### Picking one of the crystals of space group Cmmm by its longitudinal speed of sound

Which of 10 crystals of space group Cmmm has a longitudinal speed of sound of 6.692 km/s, within 0.080 km/s? To find out, we calculate the longitudinal speed of sound for one candidate after another with SevenNet-0+D3(BJ) in SevenNet.

Each candidate's mean atomic mass is known in advance, as shown in the following table.

\begin{tabular}{lr}
\hline
candidate & mean atomic mass (u) \\
\hline
YScInN3 & 48.5 \\
Sr2I2O & 89.0 \\
HfGeO4 & 52.5 \\
La2LuTaO7 & 67.8 \\
SrZr2PbO6 & 57.3 \\
La2YTaO7 & 60.0 \\
BaSrHf2O6 & 67.8 \\
KTaO3 & 53.6 \\
ZrGeO4 & 38.0 \\
SrCaZr2O6 & 40.6 \\
\hline
\end{tabular}

Earlier results for crystals of space group Cmmm show that those with a higher mean atomic mass mostly have a lower longitudinal speed of sound, and this guides which candidate to try next.

A first calculation for SrCaZr2O6 gives a longitudinal speed of sound of 7.393 km/s. The target lies below this value. The next crystal should have a higher mean atomic mass, and YScInN3, at 48.5 u, is chosen. Its result is 7.008 km/s. The linear estimate from the last two results is a mean atomic mass of about 55.0 u, so we take KTaO3, whose mean atomic mass of 53.6 u is nearest among those left. It gives 5.709 km/s. From a straight line through the previous two points, the target should correspond to a mean atomic mass near 49.7 u. HfGeO4, with 52.5 u, is the closest candidate left and comes out at 6.737 km/s. This is the crystal we were looking for, so the search ends here, after four runs.